Tuning the band gap of HC5SIO (P2_1/c) by pressure

The study seeks the pressure at which HC5SIO (P2_1/c) has a band gap of 0.965 eV, within 0.030 eV. We run LDA in Quantum ESPRESSO to find it. The structures come from a prior relaxation with r2SCAN+D3(BJ). Runs are available at 0, 1.5, 3, 4.5 and 6 GPa and at no other setting.

The search begins at 1.5 GPa, which gives 0.665 eV. This is too low, and one run does not show which way to go, so we try 0 GPa next. It gives 0.945 eV. That meets the target of 0.965 eV within the tolerance, and the search stops after two runs.